Screening crystals of four elements for a specified volume per atom

Using r2SCAN in VASP, we calculate the volume per atom of 10 crystals of four elements one after the other until one reaches 16.645 Å³ within 0.700 Å³. Before any calculation, we have the mean atomic mass of every candidate, as follows.

```
candidate	mean atomic mass (u)
CdAg2SiTe4 (Ama2)	108.3
Ba3SrNb2O9 (P6_3/mmc)	55.3
Ge2Sn2Te3Se (Cm)	105.6
Ag2Au2SnSb (Pmm2)	141.7
Mg2ZnCd3Se6 (P2/m)	77.1
Ba2VAsN4 (P4mm)	57.1
GaInB2N4 (P-42m)	32.8
Sr2Hf2TeO5 (I422)	74.0
Cd2Pb2Te3Se (Pmmm)	137.6
Al2GaInN4 (P-4m2)	36.8
```

Earlier calculations on crystals of four elements reveal a trend: the crystals with a higher mean atomic mass mostly show a larger volume per atom as well. The search follows this trend.

1. We begin with Mg2ZnCd3Se6, which gives 22.170 Å³.
2. The value lies above the target. We therefore choose Ba3SrNb2O9, with a lower mean atomic mass of 55.3 u, and obtain 16.640 Å³.

With this crystal the search reaches its goal. It takes two runs in all.